The aim here is to find the biaxial strain in its plane at which LaLuTe6 (single layer) attains a work function of 5.098 eV, to within 0.020 eV. The work function is computed with PBE in SIESTA 5.4.2. Calculations are available only at the following settings: -2.4, -1.2, 0, +1.2 and +2.4 %.

We begin at 0 %, where the calculation yields 5.211 eV. This is too high, and a single run does not show which way to go, so a second run is made at +2.4 %. It gives 5.412 eV. A straight line through the last two runs reaches the target at about -1.3 %. The nearest available setting is -1.2 %, which gives 5.092 eV. With the result now inside the tolerance, the search ends. It required three runs in all.